## Which of the crystals that contain tin meets a mean nearest-neighbour distance target

Target mean nearest-neighbour distance 2.6556 Å, tolerance 0.0400 Å, among 15 crystals that contain tin. Calculations one candidate at a time, PET-OMat-S in UPET. Each candidate's mean atomic mass is already available:

```
candidate      structure  mean atomic mass (u)
SnSiO4              P2_1                    35
ZnCu2SnSe3S           P1                    73
GeSnC3               R3m                    45
AlAu2Sn            P-6m2                   135
AlFe2Sn            P-3m1                    64
Cu2PdSn            F-43m                    88
CoCuAgSn            Pmm2                    87
NiCu2Ag2PdSn2         Pm                    93
TiZnSn          P6_3/mmc                    77
Ca2SnPBr3         P4/mmm                    67
Cr3SnO8             Pmmm                    34
Ni3PdSi2Sn2           Pm                    72
Mn4SnN4            P-43m                    44
Ga3Ag3Sn2           Pmm2                    96
Cu2Ag7Sn3           P3m1                   103
```

Guide for the search: in crystals that contain tin, earlier results pair a higher mean atomic mass mostly with a larger mean nearest-neighbour distance. Starting with AlAu2Sn, the mean nearest-neighbour distance comes out as 2.7437 Å. A lower mean atomic mass should lower the result. Candidate Cu2Ag7Sn3 (103 u) gives 2.8399 Å. The result for Cu2Ag7Sn3 moved away from the target, against the rule of thumb. The mean atomic mass is not all that counts. Since the value is above the target, Cu2PdSn follows, with its lower mean atomic mass of 88 u. It gives 2.7062 Å. The result is too high. The next candidate is CoCuAgSn, with a lower mean atomic mass of 87 u. It gives 2.6568 Å. This crystal is the one sought. Search complete.